### Screening crystals that contain sulfur for a target band gap

This search covers 12 crystals that contain sulfur. The target band gap is 1.31 eV, within 0.10 eV. Candidates are calculated one after the other with HSE06@PBE in GPAW 26.7.0. The crystal structures were relaxed beforehand with PBEsol, a different method. Each candidate's mean atomic mass is already available:

```
candidate,structure,mean atomic mass (u)
LiHS,Pmc2_1,13
KLiS,half-Heusler,26
Y3AgTeSeS3,P-6,75
MgCd2S3,I-4m2,58
Cd3HgSe3S,R3m,101
Cd8Se7S,Pm,93
ZrHf3S8,P-42m,74
ZnCdC4S4N4,I-4,29
Zn6Te3Se2S,Pm,80
ZrSnS3,R3m,61
CdSO4,I-4,35
BeS3,P-42_1m,26
```

Guide for the search: in earlier results for crystals that contain sulfur, the band gap is mostly smaller where the mean atomic mass is higher. The first candidate, Y3AgTeSeS3, gives 2.49 eV. Above the target. Next candidate: Cd3HgSe3S, with a higher mean atomic mass of 101 u. Result: 1.09 eV. A straight line through the last two results puts the target at a mean atomic mass of about 97 u. Closest among those left is Cd8Se7S (93 u), which gives 1.51 eV. Status after three runs: no crystal found. The wanted mean atomic mass lies between 93 u and 101 u, according to the data and the search rule. No candidate left to try has a mean atomic mass in this window. The closest result came from Cd8Se7S (1.51 eV).